Among 10 crystals of space group Cm, we look for one whose maximum zone-centre phonon frequency without LO shift lies within 20 cm⁻¹ of 174 cm⁻¹. The calculations use the unnamed code at the PBEsol level, one candidate at a time. Values of bulk modulus from earlier calculations are available for all candidates:

| candidate | bulk modulus (GPa) |
|---|---|
| Ga4SbAs2P | 64.80 |
| ZnHgSe2 | 56.48 |
| ZnCd3HgTe5 | 42.85 |
| ZnAg2SnSe3S | 58.33 |
| CdCu2SiTe3Se | 59.00 |
| ScAl2InO6 | 174.18 |
| Ti3NbCN3 | 298.49 |
| GaInSb2 | 46.54 |
| Y2ScInN4 | 174.79 |
| AlGa2In2P5 | 77.14 |

Earlier results for crystals of space group Cm show that those with a higher bulk modulus mostly have a higher maximum zone-centre phonon frequency without LO shift, and this guides the choice of the next candidate.

1. For the first candidate, ZnAg2SnSe3S, the result is 303 cm⁻¹.
2. As the value exceeds the target, a crystal with a lower bulk modulus is chosen next. This is ZnCd3HgTe5, at 42.85 GPa, and the result is 174 cm⁻¹.

With this result inside the tolerance, the crystal sought has been found.